At what strain along [1-100] under uniaxial stress does SiC (P3m1) reach a median optical transition energy of 7.92 eV, to within 0.01 eV? To find out, we run r2SCAN calculations in VASP at several settings. The set of settings that can be run is fixed to -2, -1, 0, +1 and +2 %.

We start at 0 % and get 8.00 eV. Too high so far. A second run at +1 % will show which direction to take, and it gives 7.95 eV. Going by a straight line through the two latest results, the target should be at roughly +1.6 %. So we take +2 %, the nearest available, and obtain 7.90 eV. This search finishes without a setting inside the tolerance. The target of 7.92 eV sits between the results of the neighbouring settings +1 % and +2 %. The better of the two is +2 %, giving 7.90 eV, and a straight line between them meets the target at roughly +1.6 %.